# Crystals of space group I-4 and their band gaps: finding a match

Let's find which of 10 crystals of space group I-4 reaches a band gap of 7.98 eV, within 0.20 eV. The band gap of each candidate comes from GLLB-SC in GPAW 26.7.0, one at a time. Just so it's clear, the relaxation of the structures was done earlier, with PBEsol.

The table gives the mean atomic mass for each candidate, which we have already.

| candidate | mean atomic mass (u) |
|---|---|
| ZrTiS4 | 45 |
| AlCuGeSe4 | 68 |
| Mg5Te4Se | 71 |
| Si5CN8 | 19 |
| ZnHgSnSe4 | 100 |
| AlPO4 | 20 |
| MgZnCd2Te4 | 103 |
| LiGeBO4 | 22 |
| MgZnCd2S4 | 55 |
| Ga2CdTe4 | 109 |

We can lean on what is known for crystals of space group I-4. There, those with a higher mean atomic mass have mostly shown a smaller band gap, and this guides the choice.

Let's begin with AlCuGeSe4. Its band gap is 1.86 eV. We're under the target, so the next candidate should have a lower mean atomic mass. AlPO4 has 20 u, and it comes out at 10.27 eV. Too high. We go to a higher mean atomic mass and take ZrTiS4, whose mean atomic mass is 45 u. That gives 2.84 eV. A straight line through the last two results puts the target at a mean atomic mass of about 28 u. Of the crystals left, LiGeBO4 comes nearest with 22 u, and it gives 7.86 eV. That meets the target of 7.98 eV within the tolerance, so this crystal is the answer. The search took four runs.